Question: which of 11 crystals of space group R-3m that contain tin has a Young's modulus of 67.2 GPa, within 4.0 GPa? We calculate the Young's modulus one candidate at a time, using SevenNet-l3i5 in SevenNet. We already have volumes per atom for all candidates from earlier calculations. They are listed below.

<table>
<tr><th>candidate</th><th>volume per atom (Å³)</th></tr>
<tr><td>Ir3Sn2S2</td><td>18.5</td></tr>
<tr><td>Ti4AlW2Sn</td><td>16.7</td></tr>
<tr><td>Li4Cd2SnPb</td><td>19.6</td></tr>
<tr><td>Sn2SeS3</td><td>25.4</td></tr>
<tr><td>Sn2CO</td><td>15.0</td></tr>
<tr><td>Sn5Te2S3</td><td>27.7</td></tr>
<tr><td>Sn2Se3S</td><td>27.5</td></tr>
<tr><td>Hf2Sn3O10</td><td>11.3</td></tr>
<tr><td>Ti4AlMo2Sn</td><td>16.3</td></tr>
<tr><td>Fe6SiSn</td><td>12.5</td></tr>
<tr><td>Li4Mg2SnPb</td><td>19.2</td></tr>
</table>

We pick candidates using earlier results for crystals of space group R-3m that contain tin. In that group, a larger volume per atom mostly means a lower Young's modulus. Candidate 1 is Fe6SiSn. It gives 119.2 GPa. This is too high. So we pick a crystal with a larger volume per atom: Li4Cd2SnPb, at 19.6 Å³. It gives 20.2 GPa. A linear estimate from the last two points suggests a volume per atom near 16.2 Å³. The closest remaining crystal is Ti4AlMo2Sn, at 16.3 Å³. The result is 65.2 GPa. This crystal meets the target of 67.2 GPa within the tolerance. We stop here, after three runs.